Reaching a target bulk modulus in Nb (bcc) by adjusting the pressure

This section asks what pressure brings the bulk modulus of Nb (bcc) to 189.0 GPa. A tolerance of 1.0 GPa applies, and the calculations use PBEsol in VASP. Calculations are available only at 0, 2, 4, 6 and 8 GPa.

The initial run is made at 0 GPa and gives 181.4 GPa. The first run used an extreme setting, and its value was too low. Only settings on one side therefore remain. The next run uses 4 GPa. It gives 195.9 GPa.

Fitting a straight line through the last two runs suggests about 2.1 GPa. At 2 GPa, the nearest available setting, the value is 188.8 GPa. This result is within the tolerance. No further run is needed.

For reference, the runs are listed below. The order follows the sequence of the calculations.

```
pressure (GPa),bulk modulus (GPa)
0,181.4
4,195.9
2,188.8
```